Search over pressure for a wanted volume per atom of SiGeO4 (P6_3)

The volume per atom of SiGeO4 (P6_3) is to reach 15.6 Å³ within 0.2 Å³. The pressure needed is found by calculations with PET-OMat-S in UPET. The available settings are limited to 0, 3, 6, 9 and 12 GPa.

Run 1 at 3 GPa: 15.9 Å³. 9 GPa comes next, because the value is too high and pressure lowers the volume per atom. It yields 14.5 Å³. The runs at 3 GPa and 9 GPa bracket the target. Next, 6 GPa between them, giving 15.1 Å³. Between 3 GPa and 6 GPa the result passes 15.6 Å³, but neither setting is close enough. Best available: 3 GPa, 15.9 Å³. Estimated crossing by linear interpolation: about 4.1 GPa.

The runs described above, in order:

<table>
<tr><th>pressure (GPa)</th><th>volume per atom (Å³)</th></tr>
<tr><td>3</td><td>15.9</td></tr>
<tr><td>9</td><td>14.5</td></tr>
<tr><td>6</td><td>15.1</td></tr>
</table>